Crystals of space group Pmm2 screened for a given formation energy

We searched 13 crystals of space group Pmm2 for one with a formation energy of -0.5836 eV/atom, within 0.0700 eV/atom, calculating the formation energy of each candidate in turn with optB88-vdW in CP2K 2026.2.

Earlier calculations had given the volume per atom for every candidate. The values were as follows.

```
candidate  volume per atom (Å³)
SiGeSn2                   29.27
Hf2BrN2Cl                 19.93
ZrVMo2Si4                 15.69
V2WMoS8                   17.84
W3MoSi7Ge                 14.10
Ti2TaNbN4                 10.21
TiWMo2Se8                 21.67
TaNbAs2                   17.98
SiGe                      22.09
TiTa2MoS8                 19.22
Hf2TaNbN4                 11.17
Zr2TaNbN4                 11.47
NbW3Se8                   21.84
```

Earlier results for crystals of space group Pmm2 showed that those with a larger volume per atom mostly had a higher formation energy, and this guided the choice of candidates.

SiGe was taken first, and its formation energy came out at 0.0285 eV/atom.

Since the value was too high, the next candidate had a smaller volume per atom. This was V2WMoS8, with a volume per atom of 17.84 Å³, and it gave -1.1117 eV/atom.

A linear estimate from the last two results placed the target near a volume per atom of 19.81 Å³. The closest remaining candidate was Hf2BrN2Cl (19.93 Å³), which gave -2.1538 eV/atom.

With Hf2BrN2Cl, the result moved away from the target although the rule of thumb suggested otherwise, so the volume per atom was not the only factor at work. The search continued. Because the last result was too low, NbW3Se8, with a larger volume per atom of 21.84 Å³, was calculated next and gave -0.6129 eV/atom.

This was the crystal we had been looking for, and the search ended there.